Which of the crystals that contain silicon has the wanted c-axis thermal expansion coefficient at 300 K

Here we search 8 crystals that contain silicon for a c-axis thermal expansion coefficient at 300 K of 8 ×10⁻⁶/K, allowing 1 ×10⁻⁶/K. The calculations use PBEsol in VASP and treat one candidate at a time. Before starting, it helps to recall the formation energy of the candidates, known from earlier calculations:

| candidate | structure | formation energy (eV/atom) |
|---|---|---|
| ZnSiO3 | R-3 | −2.280 |
| Si5Sn | P3m1 | 0.100 |
| GeSiC2 | P-4m2 | 0.050 |
| SiGe2Sn | P-4m2 | 0.065 |
| MoSiGe | I4mm | −0.395 |
| CaGaSiH | P3m1 | −0.430 |
| ZrBeSi | P6_3/mmc | −0.802 |
| NbWSi4 | P4/mmm | −0.514 |

Among crystals that contain silicon, a higher formation energy has mostly gone together with a smaller c-axis thermal expansion coefficient at 300 K in earlier results. This helps us decide which candidate to try next.

The calculation for ZnSiO3 comes first and gives 12 ×10⁻⁶/K.

The result is above the target. We therefore choose a candidate with a higher formation energy, namely ZrBeSi at −0.802 eV/atom, and obtain 8 ×10⁻⁶/K.

That matches the target of 8 ×10⁻⁶/K, so this is the crystal we wanted, and the search is complete after two runs.